The question is at which biaxial strain in the (10-10) plane the in-plane stress of Al2GaIn2P5 (R3m) reaches -1.578 GPa, within 0.100 GPa. This can be answered with calculations using PBEsol in the unnamed code. Runs can be set up at -1, -0.5, +0.5 and +1 %, but not at any setting other than these.

At +0.5 % the result is 0.737 GPa. So far the result is too high, and because more stretching needs more tensile stress, the search moves to -1 %. That run gives -1.530 GPa. This result is close enough to -1.578 GPa, and the search ends after two runs.